Searching among crystals of space group Immm that contain lead for a target maximum zone-centre phonon frequency without LO shift

Which of 9 crystals of space group Immm that contain lead has a maximum zone-centre phonon frequency without LO shift of 85 cm⁻¹, within 10 cm⁻¹? To answer this, candidates are calculated one after another with MACE-MPA-0 in MACE 0.3.16. Earlier calculations give the following values of volume per atom for the candidates.

| candidate | volume per atom (Å³) |
|---|---|
| Pb3SeS2 | 28.25 |
| Zn2PbSe3 | 22.91 |
| GePb2Se2S | 26.92 |
| HgPb2Se3 | 28.14 |
| PdPb2O3 | 16.15 |
| FePb2O3 | 16.25 |
| SnPb2TeSe2 | 31.09 |
| Ba3LaPb2 | 43.86 |
| MgPb2Se2S | 26.42 |

The choice was guided by earlier results for crystals of space group Immm that contain lead, among which those with a larger volume per atom mostly have a lower maximum zone-centre phonon frequency without LO shift. The first calculation, for Pb3SeS2, gives 194 cm⁻¹. The value lies above the target. The next candidate, SnPb2TeSe2, has a larger volume per atom of 31.09 Å³ and gives 121 cm⁻¹. This is too high, so a crystal with a larger volume per atom is next: Ba3LaPb2, whose volume per atom is 43.86 Å³. It gives 81 cm⁻¹. The result matches the target of 85 cm⁻¹ within the tolerance, so this crystal is the one sought.